**Which of the crystals that contain aluminium has the wanted band gap**

Here we search 14 crystals that contain aluminium for a band gap of 1.060 eV, allowing 0.100 eV. The calculations use WC in Quantum ESPRESSO and treat one candidate at a time. The crystal structures were not relaxed with the same method. That step had already been done with PBE. We already know the mean atomic mass of each crystal, and the table gives these values.

| candidate | structure | mean atomic mass (u) |
|---|---|---|
| Sc2AlGaB2N6 | Cm | 24.4 |
| Al2SbAs | P-4m2 | 62.7 |
| TiAlBi2O6 | P4/mmm | 58.9 |
| HfAl2PbO6 | P-3m1 | 53.6 |
| CdAl2O4 | spinel | 32.9 |
| Al3Sb2As | Imm2 | 66.6 |
| Sc2Al3BN6 | P3m1 | 22.1 |
| Sc8AlGaN10 | R-3m | 29.8 |
| AlGa2InSb4 | P3m1 | 96.0 |
| Al2NiAgRu | I4mm | 64.3 |
| ScAlGa2O6 | Cm | 30.7 |
| Sc8AlInN10 | R-3m | 32.1 |
| AlPt | P2_13 | 111.0 |
| Al2Ni9Pd | P4/mmm | 57.4 |

Among crystals that contain aluminium, a higher mean atomic mass has mostly gone together with a smaller band gap in earlier results. This helps us decide which candidate to try next.

1. We start the search with AlGa2InSb4 and obtain 0.000 eV.
2. We are below the target, and a crystal with a lower mean atomic mass comes next: Al3Sb2As, at 66.6 u. Its result is 0.939 eV.
3. A linear estimate gives a mean atomic mass of about 62.8 u. Among the remaining candidates, Al2SbAs comes closest at 62.7 u. It gives 1.029 eV.

That matches the target of 1.060 eV, so this is the crystal we wanted, and the search is complete after three runs.